### The search for a specified ionisation energy among films with (11-20) faces

Among 11 films with (11-20) faces, we seek one with an ionisation energy of 5.759 eV (within 0.200 eV). Candidates are calculated singly, with PBE in GPAW, until one meets this.

Each candidate's band gap, known from earlier work of this kind, is given in the table that follows.

| candidate | crystal structure | film | band gap (eV) |
|---|---|---|---|
| GaAlN2(11-20) | P3m1 | 6.3 Å | 2.19 |
| CdHg2S3(11-20) | P3m1 | 8.5 Å | 1.02 |
| Li2NbBiO6(11-20) | R-3 | 5.3 Å | 1.00 |
| Al2TeC(11-20) | R3m | 9.2 Å | 0.49 |
| K2Ge2CS(11-20) | P3m1 | 7.0 Å | 0.39 |
| In3Sb2P(11-20) | P3m1 | 9.1 Å | 0.79 |
| ZnCdTeSe(11-20) | R3m | 6.6 Å | 1.51 |
| YAgF4(11-20) | R-3m | 7.9 Å | 2.68 |
| AlBN2(11-20) | R3m | 5.7 Å | 2.64 |
| Rb2O(11-20) | R-3m | 10.7 Å | 0.34 |
| GeSnTeS(11-20) | R3m | 4.2 Å | 1.06 |

Among films with (11-20) faces, a larger band gap has mostly gone together with a higher ionisation energy in earlier results, and this is used to choose among the candidates.

Starting with Al2TeC(11-20), we obtain an ionisation energy of 4.441 eV. That is too low, so the next candidate is a crystal with a larger band gap: GeSnTeS(11-20), whose band gap is 1.06 eV. It gives 4.837 eV. The last two results, taken on a straight line, point to a band gap of about 2.39 eV. We therefore take GaAlN2(11-20), whose band gap of 2.19 eV is nearest, and obtain 5.859 eV. This is the crystal that was sought, so the search stops after three runs.